Finding a crystal with the wanted minimum direct gap among crystals that contain chromium

Which of 13 crystals that contain chromium has a minimum direct gap of 2.589 eV, within 0.090 eV? We calculate the minimum direct gap one candidate at a time with PBE in Quantum ESPRESSO.

For each candidate, we already know the volume per atom from previous calculations. The table collects these values.

```
candidate	structure	volume per atom (Å³)
Cr2SiO4	Fddd	11.3
CrAg6SiO8	R3	15.2
CsLiCrO4	F-43m	19.9
LaCrO3	R-3c	11.8
CrSi2	P6_422	11.9
Cr2O3	R-3c	9.7
CrBi2O6	I-42m	15.3
La2CrO6	I-42m	16.1
K3Cr2CuO8	P-3m1	15.2
K3LiCr2O8	P-3m1	15.5
K3Cr2AgO8	P-3m1	16.7
CaCrO4	I4_1/amd	14.1
CrSi2	P6_222	11.9
```

Earlier results for crystals that contain chromium suggest a rule of thumb. If the volume per atom is larger, the minimum direct gap is mostly larger as well, and this steers the search.

1. For Cr2O3, the first candidate, we get 1.566 eV.
2. This is too low, so we move to a crystal with a larger volume per atom: CaCrO4, with 14.1 Å³. It gives 2.277 eV.
3. Fitting a straight line to the last two results gives about 16.0 Å³ for the volume per atom. The closest candidate left is La2CrO6 (16.1 Å³), which yields 2.541 eV.

This crystal meets the target of 2.589 eV, so the search ends after three runs.